A search over the biaxial strain in the (001) plane for the volume per atom of MnCoNi3Pd3 (P-4m2)

The volume per atom of MnCoNi3Pd3 (P-4m2) depends on the biaxial strain in the (001) plane, and the task is to find the setting at which it equals 12.70 Å³ within 0.02 Å³. All calculations use r2SCAN in VASP. Only the settings -3, -2, -1 and 0 % are available for the runs.

Starting at 0 %, the calculation returns 12.82 Å³. So far the value is too high. Since stretching a crystal usually gives it more volume, the next setting should lie on the side that corrects this, and −1 % was chosen. It gave 12.70 Å³. With this result the target of 12.70 Å³ is met within the tolerance, and the search ends.